I look for the thickness of a film with (110) faces at which the band gap of PbS (rock salt) comes to 1.4 eV, within 0.1 eV, using HSE06@PBE in GPAW. Before these calculations, the structures were relaxed with PBEsol. I can give results for 4.2, 8.3, 12.5 and 16.7 Å only, since these are the settings at which runs are possible.

At 8.3 Å, the first result is 1.9 eV.

This is above the target, and one run does not show which way to move. A second run at 16.7 Å gives 1.4 eV. It meets the target of 1.4 eV within the tolerance, so I made no further runs.